# Search over shear strain ε_xz for a prescribed shortest interatomic distance of BN (wurtzite)

To identify the shear strain ε_xz giving a shortest interatomic distance of 1.536 Å (tolerance 0.001 Å) for BN (wurtzite), we performed LDA calculations in the unnamed plane-wave code at several settings. Runs are available at 0, +0.33, +1.33, +1.67 and +2 % and at no other settings.

A calculation at +1.33 % gives a value of 1.540 Å.

The value is too high. A further run at +2 % was needed to determine the direction of the trend, and gives 1.536 Å.

This meets the target within the tolerance, and the search is therefore complete.